### Screening cadmium-doped crystals for a chosen substitution energy

Task: among 11 cadmium-doped crystals, find one whose substitution energy is 2.061 eV, within 0.300 eV. Candidates are computed one after another. We use PET-OMat-S in UPET. The changes in volume per atom below are taken from earlier calculations, one per candidate.

\begin{tabular}{lrrr}
\hline
candidate & crystal structure & defect & change in volume (\%) \\
\hline
Cu3AuSn4 & C2/m & Cd-doped, cell of 32 atoms & 0.794 \\
Mg2VBr6 & P-31m & Cd-doped, cell of 27 atoms & 1.325 \\
In2SnTe & I-42d & Cd-doped, cell of 32 atoms & -0.412 \\
Al2GaInO6 & P-3m1 & Cd-doped, cell of 40 atoms & 4.043 \\
ScBiTeO2 & I4mm & Cd-doped, cell of 25 atoms & -1.041 \\
Ga5As3P2 & R3m & Cd-doped, cell of 30 atoms & 1.349 \\
Al2NiAgRu & I4mm & Cd-doped, cell of 25 atoms & 0.948 \\
Sr3AlO4F & I4/mcm & Cd-doped, cell of 36 atoms & 4.598 \\
Cr4AlCuS8 & F-43m & Cd-doped, cell of 28 atoms & 2.313 \\
Ga2InBP4 & P3m1 & Cd-doped, cell of 32 atoms & -0.733 \\
AlInO3 & R32 & Cd-doped, cell of 40 atoms & 0.745 \\
\hline
\end{tabular}

Earlier results for cadmium-doped crystals show a pattern. Those with a larger change in volume per atom mostly have a higher substitution energy. This guides the choice.

1. We start with Cd-doped ScBiTeO2. The result is 0.117 eV.
2. The result lies below the target. So we move to a larger change in volume per atom. Cd-doped AlInO3, with 0.745 %, gives 2.130 eV.

This crystal fits. The search is complete after two runs.